Solution: picking one of the crystals that contain magnesium with a set minimum direct gap

Using r2SCAN+D4 in the unnamed plane-wave code, candidates among 14 crystals that contain magnesium are calculated one by one until one has a minimum direct gap within 0.20 eV of 6.05 eV. Already available for every candidate is its mean atomic mass:

| candidate | mean atomic mass (u) |
|---|---|
| CaMg2Bi2 (P-3m1) | 101.3 |
| MgSiO3 (Cmcm) | 20.1 |
| MgZnCd2S4 (Pm) | 55.3 |
| MgCdHg3S5 (Imm2) | 89.9 |
| Mg2InAgS4 (I-42m) | 49.9 |
| Mg5ZnO6 (R3) | 23.6 |
| RbMgF3 (cubic perovskite) | 33.4 |
| Mg5SeS4 (R3m) | 32.9 |
| MgSbSe3 (R-3) | 76.6 |
| MgCd5Te4Se2 (P3m1) | 104.6 |
| MgAg2SiS4 (Pmn2_1) | 49.5 |
| Mg2Cd3S5 (I-4m2) | 54.6 |
| Mg2AlInO5 (P6_3/mmc) | 30.0 |
| Mg2Zn3SeS4 (I-4m2) | 45.2 |

Earlier results for crystals that contain magnesium show that those with a higher mean atomic mass mostly have a smaller minimum direct gap. This guides the choice of the next candidate. Candidate one, MgCdHg3S5, has a minimum direct gap of 0.76 eV. To bring the value up, MgSiO3 is taken next, since its mean atomic mass is lower (20.1 u). The result is 6.12 eV. Since this result meets the target within the tolerance, this crystal is the answer.